Dependence of the density of FePO4 (Cmcm) on biaxial strain in the (001) plane

For FePO4 (Cmcm), the biaxial strain in the (001) plane is sought that gives a density of 3.67 g/cm³, with a tolerance of 0.01 g/cm³. All runs use PET-OMat-S in UPET. Only the settings -2, -1, 0, +1 and +2 % are available for the calculations.

At 0 % the first result is 3.72 g/cm³. At this stage the result is too high, and stretching a crystal usually lowers its density. Setting +2 % is therefore run next. It gives 3.63 g/cm³.

A straight line through the last two runs reaches the target at about +1.1 %. The nearest available setting is +1 %, which gives 3.67 g/cm³. The result agrees with the target of 3.67 g/cm³ to within the tolerance, so the search is complete after three runs.